We look for the strain along [001] under uniaxial stress that brings the birefringence of AlP (zinc blende) to 0.006, within 0.002, using LDA calculations in Quantum ESPRESSO. Only the settings -0.75, 0, +0.75 and +1.5 % are available for runs.

First run: 0 %, giving 0.000.
The value is below the target, but one run cannot show the direction. At +0.75 % the result is 0.009.
The target 0.006 lies between the results of the neighbouring settings 0 % and +0.75 %, yet both miss the tolerance. Closest: +0.75 %, giving 0.009. Linear interpolation puts the target at about +0.50 %.